The aim is to identify, among 12 crystals that contain oxygen, one with a Young's modulus of 77.5 GPa within 6.0 GPa, and to this end the candidates are calculated one at a time with SevenNet-0 in SevenNet.

Previous calculations supply the formation energy of all candidates considered here, which are listed in the following table.

```
candidate,structure,formation energy (eV/atom)
Ru3PbO8,Cmmm,-0.976
K2Al2TeSO2,Pmm2,-1.520
HfO2,fluorite,-3.509
Na8HfO6,R-3,-1.749
CaLi2MgP2O8,P-3,-2.638
BaNaNb2O6,P4/mmm,-2.631
ZrTi2RuO8,Immm,-2.561
ScInCu2O4,P2/m,-1.788
SnC2O6,C2,-1.105
ScAl2InO6,P-3m1,-2.805
HfGeSO2,P4/mmm,-1.713
Bi2SeO6,Ccce,-1.056
```

Among crystals that contain oxygen, a higher formation energy has mostly gone together with a lower Young's modulus in earlier results, which provides a guide for the search. The search opens with HfGeSO2, for which the Young's modulus comes to 148.9 GPa. The result lies above the target, so the next candidate should have a higher formation energy. This is Bi2SeO6, whose formation energy is −1.056 eV/atom, and it yields 79.2 GPa. The search therefore ends with this crystal, which matches the target of 77.5 GPa after two runs.